We look for a crystal with a mean nearest-neighbour distance of 1.924 Å, within 0.030 Å. There are 8 crystals of four elements to choose from. Each candidate is calculated on its own, with SevenNet-l3i5 in SevenNet 0.13.0.

Below is the mean atomic mass of each candidate. These values are already known.

| candidate | structure | mean atomic mass (u) |
|---|---|---|
| K2AgSbBr6 | Fm-3m | 78.72 |
| Li2NbPO6 | R3 | 23.38 |
| Sc2GeTe2Se2 | Imm2 | 82.24 |
| MnFe2PtB2 | Cmm2 | 63.89 |
| ZrHf2TiO8 | P-42m | 52.01 |
| Al2GaInN4 | Pm | 36.82 |
| KAgMo2C2 | P-6m2 | 60.48 |
| Mg4Hg2TeSe5 | P3m1 | 85.07 |

Earlier results for crystals of four elements show a pattern. Those with a higher mean atomic mass mostly have a larger mean nearest-neighbour distance. This guides our choice.

The first candidate is Mg4Hg2TeSe5. The calculation gives 2.652 Å. The result is too high. Next comes a crystal with a lower mean atomic mass. We take ZrHf2TiO8 (52.01 u) and get 1.998 Å. This is too high. So we pick a crystal with a lower mean atomic mass: Al2GaInN4, with 36.82 u. It gives 1.938 Å. This is the crystal we were looking for.